## WMoO6 (P4/n): minimum direct gap against strain along [100] under uniaxial stress

For WMoO6 (P4/n), the minimum direct gap depends on the strain along [100] under uniaxial stress. This search finds the strain along [100] under uniaxial stress that gives a minimum direct gap of 0.649 eV, within 0.020 eV. The calculations are done with PBE in VASP. Calculations are restricted to the settings -2.25, -1.5, -0.75 and 0 %.

A first calculation is made at 0 %. It returns 0.535 eV.

With −0.75 %, the second run gives 0.640 eV. It is chosen because the first run, made at the end of the range, gave a value that is too low. Only one side of the range was left to search. This meets the tolerance. The workflow ends the search.